Which of the crystals of space group R-3m that contain lead has the wanted density

Among 15 crystals of space group R-3m that contain lead, which one has a density of 4.47 g/cm³ (within 0.20 g/cm³)? We compute candidates singly with PET-MAD-S 1.6 in UPET.

For each candidate, the mean atomic mass is already known:

| candidate | mean atomic mass (u) |
|---|---|
| SnPb6Te7 | 161 |
| HgPbSe2 | 141 |
| MgPbSe2 | 97 |
| SnPb6Se7 | 137 |
| GaPd3Pb2 | 134 |
| ZnPb3Se4 | 125 |
| HgPbS2 | 118 |
| ZnPbSe2 | 108 |
| Pd3GePb2 | 134 |
| SnPb6S7 | 113 |
| HgPbTe2 | 166 |
| Al7Pb | 50 |
| CdPbSe2 | 119 |
| Si3Pb3N8 | 58 |
| Pb4SeS3 | 125 |

For crystals of space group R-3m that contain lead, earlier results link a higher mean atomic mass mostly to a higher density. We pick candidates with this in mind. The first candidate is GaPd3Pb2, and its density comes out as 11.74 g/cm³. The value lies above the target, so the next candidate has a lower mean atomic mass: Al7Pb at 50 u, giving 4.46 g/cm³. Al7Pb meets the target with 4.46 g/cm³, after two runs.